# Finding the share of Si replaced by Ge that gives SiC (zinc blende) a chosen mean nearest-neighbour distance

Using MACE-MPA-0+D3(BJ) in MACE, we look for the share of Si replaced by Ge that brings the mean nearest-neighbour distance of SiC (zinc blende) to 1.988 Å, within 0.005 Å. We restrict the search to 0, 25, 50, 75 and 100 %, since these are the only settings at which a run is possible.

A first calculation at 25 % gives 1.901 Å. The value lies below the target. A single run gives no direction, so we add a second run at 75 %, which gives 1.941 Å.

The value approaches the target but does not reach it. At 100 %, further along, we get 1.989 Å. That value lies close enough to the target, 1.988 Å, and we stop after three runs.